For Ni2SiGe (P2_1/m), the lattice parameter c is to be brought to 5.811 Å, within 0.006 Å, by choosing the pressure. Calculations with RPBE in SIESTA 5.4.2 at different settings settle the question. Here the available settings are 0, 2, 4, 6 and 8 GPa, and results exist for no others.

The search opens with a run at 6 GPa, which gives 5.743 Å. As the value we have is too low, we use the fact that pressure usually shortens the lattice parameters to decide where to go next. This points to 2 GPa, for which the calculation gives 5.810 Å. This is within the tolerance, so the search ends here after two runs.